Which of 13 crystals that contain selenium reaches a minimum direct gap of 0.63 eV, within 0.10 eV? We compute candidates one by one using r2SCAN in VASP 6.6.1.

We already have the mean atomic mass of each candidate, listed here:

\begin{tabular}{lr}
\hline
candidate & mean atomic mass (u) \\
\hline
Zn3Cd2Se2S3 (R3m) & 67.5 \\
Y2SeO2 (I4/mmm) & 57.8 \\
Ca4As2Se (P-6m2) & 55.6 \\
Zn2BeSeS2 (I-4m2) & 47.1 \\
Sr3SeO2 (P-3m1) & 62.3 \\
AlSe (I4/mmm) & 53.0 \\
NaAsSe2 (R-3m) & 64.0 \\
SnPb4Se5 (I4/mmm) & 134.2 \\
InCdAgSiSe4 (I-4) & 84.9 \\
Mg4Se3S (P3m1) & 45.8 \\
Mg3Te2Se (C2/m) & 67.8 \\
CuBiSeO (P4/nmm) & 91.9 \\
HfZnCu2Se4 (I-42m) & 85.9 \\
\hline
\end{tabular}

Earlier results for crystals that contain selenium show that those with a higher mean atomic mass mostly have a smaller minimum direct gap. This guides the choice of candidates.

Starting candidate Mg4Se3S. Result: 3.46 eV. Too high. We pick CuBiSeO with a higher mean atomic mass of 91.9 u and obtain 0.62 eV. That settles it. This crystal is the one sought, found after two runs.